### Matching a target volume per atom among crystals that contain lutetium

The aim is to find, among 13 crystals that contain lutetium, one whose volume per atom is 11.199 Å³ within 0.500 Å³. Candidates are done one at a time, with MACE-MPA-0 in MACE 0.3.16.

Known beforehand is the mean atomic mass of every candidate:

| candidate | structure | mean atomic mass (u) |
|---|---|---|
| LuYO3 | Pnma | 62 |
| LuSc2AlO6 | P4/mmm | 39 |
| LuGaAg2O4 | C2/m | 66 |
| CaLu2S4 | spinel | 74 |
| Ce2LuYO6 | Pm | 64 |
| CaLu2ZrCu4 | R-3m | 92 |
| LuScAs2O8 | I-4m2 | 41 |
| LuSc2N3 | P-3m1 | 51 |
| LuSc2AlO6 | R3 | 39 |
| LuScB2O6 | R-3 | 34 |
| LaLu2ScO6 | P3m1 | 63 |
| Lu2MgGa | Heusler | 111 |
| LuScO3 | P3m1 | 54 |

For crystals that contain lutetium, earlier results link mean atomic mass and volume per atom. A higher mean atomic mass usually comes with a larger volume per atom. The next candidate is chosen on this basis. The search starts with LuGaAg2O4, whose volume per atom is 14.124 Å³. The value is too high. So the next pick is LuScO3, whose mean atomic mass is lower, at 54 u. It gives 11.996 Å³. The linear estimate from the last two results is a mean atomic mass of about 50 u. Among the remaining candidates, LuSc2N3 is nearest, with 51 u. The result is 12.147 Å³. LuSc2N3 moved the result the wrong way despite its mean atomic mass. The mean atomic mass does not decide everything. The search continues. Since the value is too high, the search moves to a lower mean atomic mass: LuSc2AlO6 (P4/mmm) (39 u), giving 12.145 Å³. The result is above the target, so a crystal with a lower mean atomic mass comes next. This is LuScB2O6, with 34 u. Its result is 10.781 Å³. This is the crystal sought. The search took five runs.